Finding the biaxial strain in the (001) plane that gives Ni2Cu3 (C2/m) a set density

At which biaxial strain in the (001) plane does Ni2Cu3 (C2/m) reach a density of 8.88 g/cm³, within 0.02 g/cm³? EAM calculations in LAMMPS answer this. The available settings are -2.4, -1.2, 0, +1.2 and +2.4 %, and no others.

Start at 0 %, which gives 8.79 g/cm³.

So far the value is too low, and stretching a crystal usually lowers its density. This points to -1.2 %, giving 8.89 g/cm³.

The target of 8.88 g/cm³ is met within the tolerance, and the search stops here.